The question addressed is which strain along [001] under uniaxial stress brings the mean nearest-neighbour distance of Sn (I4_1/amd) to 2.999 Å, within 0.001 Å. Answers are obtained from SG4 calculations carried out in VASP. Within this study, a crystal can be evaluated at -1.2, 0, +1.2 and +2.4 % only.

The first run, at +2.4 %, gives 2.994 Å.

The initial calculation was made at an extreme setting and produced a value below the target. This leaves only settings on one side, and the search proceeds to 0 %, for which the result is 3.005 Å.

A straight line through the last two results reaches the target at about +1.3 %. The nearest available setting, +1.2 %, gives 2.999 Å.

This agrees with the target of 2.999 Å within the tolerance, and the search ends after three runs.